**Search among crystals that contain hafnium for a target maximum zone-centre phonon frequency without LO shift**

I looked among 10 crystals that contain hafnium for a maximum zone-centre phonon frequency without LO shift of 368.86 cm⁻¹, within 10.00 cm⁻¹. The maximum zone-centre phonon frequency without LO shift was calculated for one candidate after another, with PET-OMAD-S in UPET 0.3.1. The table below lists the volume per atom of each candidate, taken from earlier calculations.

| candidate | volume per atom (Å³) |
|---|---|
| ZrHf2TiSi4 (Pmm2) | 16.63 |
| HfW3O8 (P2/m) | 11.39 |
| HfTiGe2 (R-3m) | 17.98 |
| HfTa3Si4 (Pm) | 15.42 |
| Hf4ZnSi (I422) | 18.54 |
| ZrHfSi2 (Pmn2_1) | 17.00 |
| HfSnO4 (P-4m2) | 11.22 |
| HfTa3Si8 (Amm2) | 14.90 |
| Zr3Hf2VN6 (P3m1) | 11.04 |
| HfZnCu2S4 (I-4) | 19.20 |

For crystals that contain hafnium, earlier results indicate that a larger volume per atom mostly goes with a smaller value of maximum zone-centre phonon frequency without LO shift, and I chose the candidates with this in mind.

A first run for HfTa3Si4 gives 430.39 cm⁻¹.

That is too high, so I turned next to a crystal with a larger volume per atom: ZrHf2TiSi4, whose volume per atom is 16.63 Å³. It gives 369.28 cm⁻¹.

So this is the crystal that the search was meant to find, reached after two runs.